### Crystals that contain potassium with a given band gap

Which of 11 crystals that contain potassium has a band gap of 1.82 eV, within 0.30 eV? The band gap is calculated for one candidate at a time with G0W0@PBE in VASP 6.6.1. The calculations use structures relaxed earlier with PBEsol.

Known values of mean atomic mass for the candidates are as follows.

```
candidate,mean atomic mass (u)
KMgAs (P4/nmm),46.1
K2BaS2 (P-3m1),55.9
KNaH2O2 (Pm),16.0
CsKSnF6 (P3m1),45.0
KLaHfTiO6 (Pm),50.0
KLaZnH6 (P3m1),27.7
K2PtCl6 (Fm-3m),54.0
KLiSe2 (P6_3/mmc),51.0
RbKAl2F8 (Cmmm),27.5
KH (rock salt),20.1
KNaAlGaTe4 (I222),83.6
```

For crystals that contain potassium, earlier results indicate that the band gap mostly falls as the mean atomic mass rises: a higher mean atomic mass usually means a smaller band gap. This informs the selection. KH is taken first and gives 5.95 eV. Too high, so the search turns to a higher mean atomic mass, choosing KMgAs (46.1 u), which gives 1.85 eV. This crystal meets the criterion, and the search concludes after two runs.